## Density across crystals that contain sulfur

Which of 11 crystals that contain sulfur has a density of 8.05 g/cm³, within 0.20 g/cm³? Candidates are calculated one at a time with PBE in SIESTA. Known mean atomic mass for all candidates:

| candidate | structure | mean atomic mass (u) |
|---|---|---|
| WS3 | P6/mmm | 70.0 |
| LiBiS2 | R-3m | 70.0 |
| Li4C2SO5 | C2 | 13.7 |
| HgPb3SeS3 | Pm | 124.7 |
| LiNiSO | R3m | 28.4 |
| FeCo8S8 | Fm-3m | 46.1 |
| Li4SiCS6 | C2 | 21.7 |
| ZnCdHgS3 | P3m1 | 79.1 |
| Mg3Zn3Hg2Se4S4 | P1 | 69.6 |
| CaS3 | Pmm2 | 34.1 |
| Pb4Te3S | Cmmm | 155.5 |

Among crystals that contain sulfur, a higher mean atomic mass has mostly gone with a higher density in earlier results, so the choice is made with that in mind.

A first calculation on ZnCdHgS3 returns 5.34 g/cm³. Below target, so the next pick is Pb4Te3S, whose mean atomic mass, 155.5 u, is higher. Result: 8.11 g/cm³. This is the crystal we were looking for, so the search stops here.